**Selection from crystals of space group Cmcm on the basis of formation energy**

A crystal with a formation energy of -0.69 eV/atom, within 0.08 eV/atom, was searched for among 11 crystals of space group Cmcm. To this end, the formation energy was computed with VASP, using PBEsol, for one candidate at a time.

For each candidate, the mean nearest-neighbour distance obtained in earlier calculations is summarized in the table below.

```json
[
  {"candidate": "NaAsF4", "mean nearest-neighbour distance (Å)": 1.898},
  {"candidate": "CsSn", "mean nearest-neighbour distance (Å)": 3.387},
  {"candidate": "NaCoF3", "mean nearest-neighbour distance (Å)": 2.075},
  {"candidate": "GdGa", "mean nearest-neighbour distance (Å)": 2.814},
  {"candidate": "MgAs2O5", "mean nearest-neighbour distance (Å)": 1.894},
  {"candidate": "FeNi2", "mean nearest-neighbour distance (Å)": 2.445},
  {"candidate": "MgZr2O5", "mean nearest-neighbour distance (Å)": 2.024},
  {"candidate": "YGe", "mean nearest-neighbour distance (Å)": 2.794},
  {"candidate": "YRe2SiB", "mean nearest-neighbour distance (Å)": 2.259},
  {"candidate": "CsCuO2", "mean nearest-neighbour distance (Å)": 2.097},
  {"candidate": "NaSbO3", "mean nearest-neighbour distance (Å)": 2.065}
]
```

Earlier results for crystals of space group Cmcm show that those with a larger mean nearest-neighbour distance mostly have a higher formation energy. This trend was used to guide the choice of candidates.

The calculation for CsSn, chosen as the first candidate, yielded -0.23 eV/atom. The result lay above the target. Accordingly, a candidate with a smaller mean nearest-neighbour distance was selected, namely GdGa (2.814 Å), which gave -0.65 eV/atom. This crystal matches the target of -0.69 eV/atom within the tolerance and was accordingly taken as the result of the search.